The question addressed here is what pressure gives GeBi2Te2S2 (I-4m2) a lattice parameter c of 11.0719 Å, to within 0.0300 Å. Each step is a calculation with PBE, carried out in CP2K 2026.2. The available settings are limited to 0, 2, 4 and 8 GPa.

A first calculation at 2 GPa returns 10.9158 Å. The value so far is too low. Since pressure usually shortens the lattice parameters, the next run used 0 GPa, which gave 11.0755 Å. This is within the tolerance of the target, so the search ends here. An interpolation between the calculated points places exactly 11.0719 Å at about 0.05 GPa.